Selecting from crystals of the NiAs type by electron mean free path at 300 K

The question is which of 11 crystals of the NiAs type reaches an electron mean free path at 300 K of 19.86 nm, with a tolerance of 0.40 nm. r2SCAN calculations in the unnamed code test one candidate at a time. From earlier calculations, the Drude plasma energy of every candidate is already known.

| candidate | Drude plasma energy (eV) |
|---|---|
| NiSn | 7.139 |
| PtSn | 7.434 |
| TaP | 3.533 |
| NiSe | 4.993 |
| ZnCu | 9.195 |
| HfS | 3.888 |
| ZrS | 3.712 |
| TiS | 3.319 |
| AlAg | 7.098 |
| VP | 3.112 |
| NbC | 5.425 |

For crystals of the NiAs type, earlier results show that the electron mean free path at 300 K is mostly longer when the Drude plasma energy is higher, so the next candidate is chosen with that in mind.

The first calculation, for ZrS, gives 6.46 nm. Since the value is too low, ZnCu follows, with its higher Drude plasma energy of 9.195 eV. The result is 19.97 nm. This crystal meets the target within the tolerance, which ends the search.